**Finding the pressure that gives SbAs (zinc blende) a chosen volume per atom**

We look for the pressure at which the volume per atom of SbAs (zinc blende) reaches 24.2 Å³ within 0.8 Å³, and answer this with PBE calculations in the unnamed plane-wave code. Only the settings -2, -1, 0, 1.8, 4.2, 9, 18, 30 and 60 GPa are open to calculation.

We start at 1.8 GPa and obtain 33.5 Å³. The value so far is too high. Since pressure lowers the volume per atom, the next run moves to 4.2 GPa, which gives 31.9 Å³. From a linear estimate through the last two runs, the target lies at about 15.7 GPa. The closest setting we can use is 18 GPa, which gives 26.6 Å³. A straight line through the two latest results crosses the target near 24.2 GPa. We therefore calculate at 30 GPa, the nearest setting, and get 24.1 Å³. This is close enough to the target of 24.2 Å³, which ends the search after four runs.